The aim is to find, among 12 crystals that contain niobium, one with a Young's modulus of 234.04 GPa to within 10.00 GPa. Each candidate is calculated in turn with PET-OMAD-S in UPET 0.3.1.

The table lists the formation energy for each candidate, taken from earlier calculations.

| candidate | structure | formation energy (eV/atom) |
|---|---|---|
| TaNbAs2 | Cm | -0.4321 |
| Ti4NbN5 | Immm | -1.8066 |
| Ti2Ta2NbSi5 | R3m | -0.3118 |
| Zr2Nb4C3 | C2/m | -0.5734 |
| NbAlCu2 | Heusler | -0.0736 |
| Zr2NbCN2 | P3m1 | -1.4868 |
| Li3NbS4 | P-43m | -1.1232 |
| NbPd3 | I4/mmm | -0.4665 |
| HfNb3N4 | Pm-3m | -1.3677 |
| NbSiC2 | R3m | 0.1060 |
| TiTa2NbAl8 | Imm2 | -0.3155 |
| Ta2NbC3 | Immm | -0.6730 |

Candidates are chosen using a trend seen in earlier results for crystals that contain niobium. Those with a higher formation energy mostly show a lower Young's modulus.

The first candidate is Ti2Ta2NbSi5, and its Young's modulus comes out as 123.24 GPa. The result falls short of the target. We move to a lower formation energy and take Ta2NbC3 (-0.6730 eV/atom), which yields 382.59 GPa. A straight line through the last two results puts the target at a formation energy of about -0.4661 eV/atom. Of the remaining candidates, NbPd3 comes nearest (-0.4665 eV/atom), and it gives 231.92 GPa. The result is close enough to 234.04 GPa, and this crystal completes the search.